To find a bulk modulus of 38.29 GPa, within 3.00 GPa, among 9 crystals that contain arsenic, we evaluate the candidates one at a time with PET-OMat-S in UPET. Previous calculations fix the mean nearest-neighbour distance of every candidate. The table below gathers these results.

| candidate | mean nearest-neighbour distance (Å) |
|---|---|
| SrFeSnAsO6 (R3) | 2.0146 |
| PtAs2 (Pnnm) | 2.4868 |
| AlIn5As6 (Pmm2) | 2.6110 |
| Al4Sb2AsP (Fmm2) | 2.4937 |
| TiAs (rock salt) | 2.5968 |
| Sn3As4 (P-43m) | 2.6885 |
| Al3Ga4InAs8 (Pm) | 2.4926 |
| Al2AsP (R-3m) | 2.5659 |
| Al5Sb2As2P (Cm) | 2.4936 |

Among crystals that contain arsenic, a larger mean nearest-neighbour distance mostly goes with a lower bulk modulus, as earlier results show. The search uses this to pick candidates.

First in line is Al5Sb2As2P, with a calculated bulk modulus of 61.11 GPa.

Since the value is too high, the search moves to AlIn5As6, whose mean nearest-neighbour distance is larger at 2.6110 Å. Its result is 50.64 GPa.

The value lies above the target, and Sn3As4, with a larger mean nearest-neighbour distance of 2.6885 Å, comes next. The calculation yields 37.30 GPa.

This matches the target of 38.29 GPa, and the search stops after three runs.